**Worked example: choosing from films with (001) faces by surface energy**

The task is to find, among 8 films with (001) faces, a crystal whose surface energy is 1.68 J/m² within 0.07 J/m². Each candidate is calculated in turn with PET-OMat-S, using UPET. Earlier calculations have provided the mean nearest-neighbour distance for every candidate. These are collected in the following table.

| candidate | crystal structure | film | mean nearest-neighbour distance (Å) |
|---|---|---|---|
| SiN2(001) | Pa-3 | 11.1 Å | 1.61 |
| Ti2CrSi6(001) | C222 | 19.3 Å | 2.49 |
| HfPdSi(001) | Pnma | 7.6 Å | 2.56 |
| BaBr2(001) | Pnma | 14.8 Å | 3.26 |
| Ta4GaSe8(001) | F-43m | 10.3 Å | 2.51 |
| Ni2Si(001) | Pnma | 3.5 Å | 2.29 |
| WSiGe(001) | Cmcm | 7.0 Å | 2.58 |
| AuSb2(001) | Pa-3 | 10.0 Å | 2.73 |

Earlier results for films with (001) faces show that those with a larger mean nearest-neighbour distance mostly have a lower surface energy. We use this to guide the choice.

For the first candidate, SiN2(001), we obtain a surface energy of 2.06 J/m². That is too high, so we turn to a crystal with a larger mean nearest-neighbour distance: Ni2Si(001), whose mean nearest-neighbour distance is 2.29 Å. It gives 2.02 J/m². Since the value is too high, we choose Ti2CrSi6(001), with a larger mean nearest-neighbour distance of 2.49 Å, and obtain 1.65 J/m². This is the crystal that meets the target of 1.68 J/m², and we stop after three runs.